This part looks for the strain along [001] under uniaxial stress that gives LiFeP (P4/nmm) a transverse strain of 0.43 %, within 0.07 %. All runs use LDA in VASP. The settings we can compute are limited to -3, -1.5, +1.5 and +3 %.

The starting point is -3 %, with a result of 0.64 %.

So far the result is too high. We know that a crystal that is stretched in one direction usually shrinks across it, and that points the search toward -1.5 %. The run with -1.5 % gave 0.28 %. Between -3 % and -1.5 % the result crosses the target of 0.43 %, but there is no setting between them to try, and neither result is within the tolerance. The best we have is -1.5 %, at 0.28 %. A linear estimate puts the crossing near -2.1 %.